The task is to find, among 15 crystals of space group C2/m that contain arsenic, one whose density is 9.20 g/cm³ within 0.30 g/cm³. The density comes from PBEsol calculations in the unnamed code, run for one candidate at a time.

Every candidate has a known mean atomic mass, shown in the following table.

```
candidate	mean atomic mass (u)
Mn2As2O7	33.79
Ca2As2O7	31.09
Hf3As2	137.06
VCr2As2I2	79.80
TaAsP	95.62
Bi4AsIO4	110.17
MoAs2	81.93
Cu2As2O7	35.36
Sc6As2S	50.18
Hf5MnAs4	124.71
Ru3OsAs8	91.07
Ta5Sb2As2	144.23
SrCaCd4As4	87.70
NbAs2	80.92
Mn3As2	62.93
```

Among crystals of space group C2/m that contain arsenic, a higher mean atomic mass has mostly gone with a higher density in earlier results, so the next candidate is chosen accordingly.

1. I started with Ca2As2O7 and got a density of 3.60 g/cm³.
2. Too low. The next candidate is Ru3OsAs8, whose mean atomic mass is higher at 91.07 u, and it gives 9.10 g/cm³.

This is close enough to 9.20 g/cm³, and the search ends here after two runs.